We look for the biaxial strain in its plane that brings the electron affinity of Bi2Te2Se (single layer) to 4.473 eV, allowing a deviation of 0.020 eV. Each run uses PBE0@PBE in GPAW. These calculations use structures that had already been relaxed with PBEsol. Calculations can only be carried out at the following settings: 0, +0.8, +1.6 and +2.4 %.

The first run, at +1.6 %, gives 4.353 eV.

This is too low, and a single run does not show which way to go, so a second run is made at 0 %. It gives 4.077 eV.

A linear estimate based on the last two runs gives about +2.30 %. Running at the nearest setting, +2.4 %, yields 4.486 eV.

The search is therefore complete after three runs, with the result within the tolerance.